Biaxial strain in the (100) plane required for a given volume per atom in SnS (Pnma)

The biaxial strain in the (100) plane at which SnS (Pnma) attains a volume per atom of 22.666 Å³, within 0.090 Å³, is sought through calculations with PBEsol in VASP 6.6.1. Results are available solely for -3, -1.5, 0, +1.5 and +3 %.

At 0 % the result is 23.413 Å³. The value so far is too high. Since stretching a crystal usually gives it more volume, the next run uses −3 %, which gives 22.497 Å³. As −3 % and 0 % bracket the target, the intermediate setting −1.5 % is chosen, with 22.928 Å³. Between the neighbouring settings −3 % and −1.5 %, the result passes 22.666 Å³, but neither setting comes within the tolerance. −3 % comes closest, with 22.497 Å³. A linear estimate puts the target at about −2.4 %.